Which of 11 crystals of space group R3m has a band gap of 2.1 eV, to within 0.1 eV? We calculate the band gap for one candidate at a time, using B3LYP in VASP 6.6.1. Before these calculations, the structures were relaxed with PBEsol, a different method. The table below gives the mean atomic mass of each candidate, which is known in advance.

<table>
<tr><th>candidate</th><th>mean atomic mass (u)</th></tr>
<tr><td>AlInP2</td><td>51</td></tr>
<tr><td>ZnHgTeSe</td><td>118</td></tr>
<tr><td>CaTiO3</td><td>27</td></tr>
<tr><td>MgTiO3</td><td>24</td></tr>
<tr><td>SrTiO3</td><td>37</td></tr>
<tr><td>Sn4TeSeS6</td><td>73</td></tr>
<tr><td>CuCNO</td><td>26</td></tr>
<tr><td>Al3InAs4</td><td>62</td></tr>
<tr><td>CuSeCN</td><td>42</td></tr>
<tr><td>Mg3ScAlO6</td><td>22</td></tr>
<tr><td>GeSnTeSe</td><td>99</td></tr>
</table>

Earlier results for crystals of space group R3m show that mean atomic mass and band gap mostly move in opposite directions, so that a higher mean atomic mass tends to go with a smaller value of band gap. We use this to guide the choice among the candidates. The first candidate is CaTiO3, and its band gap comes out as 4.1 eV. The value lies above the target, so the next candidate should have a higher mean atomic mass. We take Sn4TeSeS6, with 73 u, and obtain 1.2 eV. A linear estimate from the last two points places the target at a mean atomic mass of roughly 59 u. We therefore take Al3InAs4 (62 u), the nearest of those left, and obtain 2.1 eV. The result meets the condition, so this is the crystal sought, found after three runs.